At which strain along [001] under uniaxial stress does MgZn5O6 (Cm) have a volume per atom of 11.718 Å³, within 0.008 Å³? We answer this question with rigid-ion Morse calculations in LAMMPS 22 Jul 2025. Only the settings 0, +1.2, +2.4 and +3.6 % are open to us for calculations.

The search starts at 0 %, where the result is 11.700 Å³. So far the result is too low. We know that stretching a crystal usually gives it more volume. This points to +2.4 %, which yields 11.776 Å³. Because one result at 0 % and one at +2.4 % enclose the target, we place the next run at +1.2 %, between them, which gives 11.739 Å³. The search ends here without a setting that works. Between 0 % and +1.2 % the result crosses 11.718 Å³, but both values fall outside the tolerance. Of the two, 0 % comes closest with 11.700 Å³. A straight line between them hits the target at roughly +0.6 %.